The question here is the share of N replaced by C at which the lattice parameter c of Hf4N3 (I4/mmm) comes to 9.1135 Å, within 0.0100 Å. It is answered by calculations with PBE in VASP. Calculations can be done at 0, 33.3, 66.7, 83.3 and 100 % and at no other setting.

Starting at 66.7 %, the result is 9.2982 Å.
With the value too high and the direction unknown after one run, the next run is at 83.3 %. It yields 9.3077 Å.
The direction of the last step was wrong. A run on the other side, at 33.3 %, gives 9.1937 Å.
The direction was right, but the step was too short. A run further on, at 0 %, gives 9.1098 Å.
This agrees with 9.1135 Å to within the tolerance, and the search is complete.
By interpolation between the runs, exactly 9.1135 Å corresponds to about 1.5 %.